### A wanted volume per atom for CaF2 (fluorite) by adjusting the share of Ca replaced by Pb

The aim is the share of Ca replaced by Pb at which CaF2 (fluorite) has a volume per atom of 16.827 Å³, to within 0.200 Å³. Calculations use optPBE-vdW in VASP 6.6.1. The available settings are 0, 25, 50, 75 and 100 %. No other setting can be run.

At 50 %, the first calculation gives 15.914 Å³. Since the result is too low and a single run says nothing about direction, 75 % is tried next. The result is 16.924 Å³. Since the result is within the tolerance, the search ends.